At which strain along [0001] under uniaxial stress does the mean nearest-neighbour distance of AlGaAsN (P3m1) reach 2.115 Å, within 0.001 Å? We answer this with PET-OMat-S calculations in UPET 0.3.1. Our choice is restricted to -1.5, -0.75, 0, +0.75 and +1.5 %, because these are the only settings at which a run can be done.

The starting run at 0 % comes out at 2.112 Å.

So far the result is too low. We know that stretching a crystal usually moves its atoms apart, and this tells us which side to move to. The next setting is +0.75 %, and it gives 2.115 Å. That is within the tolerance, and the search ends here.